Runs with MACE-MPA-0 in MACE 0.3.16 are used to determine the biaxial strain in the (0001) plane at which ZrHf2Nb3N6 (P3m1) has a volume per atom of 11.50 Å³, within 0.01 Å³. Runs can be carried out at -1, 0, +1 and +2 %, and nowhere in between.

The first run, at 0 %, gives 11.42 Å³.

At this stage the result is too low. It is known that stretching a crystal usually gives it more volume, so the search moved to +1 %, which gave 11.50 Å³. This meets the target within the tolerance, so the search is complete after two runs.